**Searching films that contain sulfur for a target electron affinity**

Among 17 films that contain sulfur, one with an electron affinity within 0.1 eV of 4.5 eV is sought. Calculations with PBEsol in GPAW 26.7.0 are run for one candidate at a time.

The table below lists the band gap of each candidate, taken from earlier calculations.

| candidate | crystal structure | film | band gap (eV) |
|---|---|---|---|
| ZnCdSeS(11-20) | R3m | 8.0 Å | 1.75 |
| Ir2SbAsS2(001) | P2_1 | 5.9 Å | 0.42 |
| Zn2CdHgS4(010) | Cm | 7.9 Å | 1.80 |
| BaZnSO(100) | Cmcm | 5.9 Å | 2.01 |
| CaS(001) | rock salt | 8.5 Å | 2.39 |
| AlTlSeS(11-20) | R3m | 5.5 Å | 2.02 |
| Na2S(001) | Pnma | 12.5 Å | 1.93 |
| AgBiS2(11-20) | R-3m | 8.0 Å | 0.74 |
| SrSO3(010) | P2_1/m | 7.9 Å | 3.97 |
| NaYSO(11-20) | P3m1 | 4.2 Å | 2.70 |
| Zn4SeS3(11-20) | P3m1 | 5.7 Å | 2.54 |
| K3SbS4(001) | I-43m | 19.2 Å | 2.07 |
| HfSnS3(010) | Pnma | 5.5 Å | 1.55 |
| BaPbS2(11-20) | R-3m | 4.3 Å | 2.52 |
| BiSI(010) | Pnma | 6.2 Å | 1.36 |
| AlPS4(100) | I-4 | 8.3 Å | 1.93 |
| Zn2HgSeS2(100) | Imm2 | 7.9 Å | 1.54 |

Earlier results for films that contain sulfur show that those with a larger band gap mostly have a smaller electron affinity. This guides the choice of candidates.

A first calculation for AlTlSeS(11-20) yields an electron affinity of 3.4 eV. Since the value is below the target, a candidate with a smaller band gap is chosen: BiSI(010), at 1.36 eV. Its result is 4.1 eV. By a linear estimate from the last two results, the target corresponds to a band gap of about 0.98 eV. Among those left, AgBiS2(11-20) is nearest with 0.74 eV. It gives 4.0 eV. Contrary to the rule of thumb, AgBiS2(11-20) took the value further from the target. Clearly band gap does not decide everything, and the search continues. With the result too low, Ir2SbAsS2(001) follows, having a smaller band gap of 0.42 eV. It gives 4.5 eV. That makes it the crystal sought, and the search stops after four runs.